The task is to find, among 12 crystals of four elements, one whose formation energy is -3.3411 eV/atom, within 0.1000 eV/atom. I calculate candidates one by one with r2SCAN in VASP 6.6.1. From earlier calculations, the candidates have the following values of mean nearest-neighbour distance.

| candidate | structure | mean nearest-neighbour distance (Å) |
|---|---|---|
| Mg2SiGeAs4 | I-4 | 2.432 |
| Ba2NbInO6 | Fm-3m | 2.198 |
| Ba3CaNb2O9 | P6_3/mmc | 2.158 |
| GaAgHg2S4 | I-42m | 2.393 |
| In4GeP2Te | I-42m | 2.627 |
| CaHgBiF | P4/nmm | 2.735 |
| ZrTi2Pb3O9 | P4/mmm | 2.131 |
| Ba2LaRuO6 | P-1 | 2.160 |
| InCuAgAu | F-43m | 2.803 |
| ZnSnPbSe3 | P3m1 | 2.654 |
| LiLaTi2O6 | P4/mmm | 2.079 |
| K2SeBr3Cl3 | R3m | 2.726 |

Earlier results for crystals of four elements show that those with a larger mean nearest-neighbour distance mostly have a higher formation energy, and I use that to guide the choice.

First comes In4GeP2Te. Its formation energy is -0.2764 eV/atom. The value is too high. Next is LiLaTi2O6, with a smaller mean nearest-neighbour distance of 2.079 Å, and it gives -3.3326 eV/atom. This meets the target -3.3411 eV/atom within the tolerance, and the search ends with this crystal.